Which of 9 crystals of space group R-3 has a Young's modulus of 58.8 GPa, within 6.0 GPa? Runs with MACE-MPA-0 in MACE 0.3.16 test one candidate at a time. Known values of volume per atom from earlier calculations are given in the table for each candidate.

| candidate | volume per atom (Å³) |
|---|---|
| ZnSiCl6 | 21.993 |
| Mg6TeSeO12 | 11.029 |
| TaAg2AsO6 | 11.547 |
| La2CoNiS6 | 18.758 |
| MgZrB2O6 | 10.302 |
| Pd3PtSe8 | 20.279 |
| SiSn3O8 | 10.363 |
| HfZnO3 | 11.888 |
| AlGaS3 | 18.264 |

Guide for the search: in earlier results for crystals of space group R-3, the Young's modulus is mostly lower where the volume per atom is larger.

1. Start with MgZrB2O6. The run gives 183.5 GPa.
2. This is too high. The next choice is La2CoNiS6, whose volume per atom is larger, at 18.758 Å³. It gives 59.3 GPa.

It meets the target of 58.8 GPa within the tolerance. The search stops after two runs.